My aim was a crystal with a Debye temperature of 268 K, within 20 K, chosen from 15 crystals of three elements. I calculated each candidate's Debye temperature in turn with PET-OMat-S in UPET. Earlier calculations already give the volume per atom of each candidate, and I have collected them in the table below.

| candidate | volume per atom (Å³) |
|---|---|
| Pb4Se3S (Pm-3m) | 29.3 |
| NbMoGe4 (P4/mmm) | 16.0 |
| NiRuGe2 (P2_1) | 13.8 |
| Hf2VC3 (P2_1/m) | 11.3 |
| Al4SbAs3 (P-43m) | 25.2 |
| RbSnBr3 (cubic perovskite) | 40.6 |
| Nb3Te5Se (Cm) | 25.4 |
| In3P2N (P3m1) | 22.8 |
| HfNb3O8 (Pmmm) | 12.5 |
| NiPdSi2 (P2_1) | 13.0 |
| CsTi2P2 (I4/mmm) | 27.1 |
| MoTe2O9 (Cmmm) | 15.0 |
| Co3Ni4Pd (P2/m) | 11.4 |
| InNi2Sn (Heusler) | 15.8 |
| Al6P5N (P31m) | 18.7 |

Among crystals of three elements, earlier results suggest that a larger volume per atom mostly goes with a lower Debye temperature. That gave me a way to choose.

1. I started with Pb4Se3S, which gives 188 K.
2. The result is below the target, so I picked Al4SbAs3, whose volume per atom is smaller at 25.2 Å³. It gives 348 K.
3. By a straight line through the last two points, the target should lie at a volume per atom near 27.2 Å³. I chose CsTi2P2 (27.1 Å³) and got 228 K.
4. Fitting a straight line to the last two results suggests a volume per atom of about 26.5 Å³. The nearest remaining candidate, Nb3Te5Se with 25.4 Å³, gives 268 K.

That meets the target of 268 K, so this crystal is the one.